WMo3Te8 (Imm2): which strain along [010] under uniaxial stress gives a transverse strain of 0.24 %, to within 0.02 %? Calculations with rev-vdW-DF2 in VASP 6.6.1 should answer this. Calculations are limited to the settings -2.4, -1.2, +1.2 and +2.4 %.

First run at -1.2 %: 0.10 %. The result is too low, and a crystal that is stretched in one direction usually shrinks across it. Moved to -2.4 % accordingly, which gives 0.23 %. Inside the tolerance, so search finished. Total: two runs.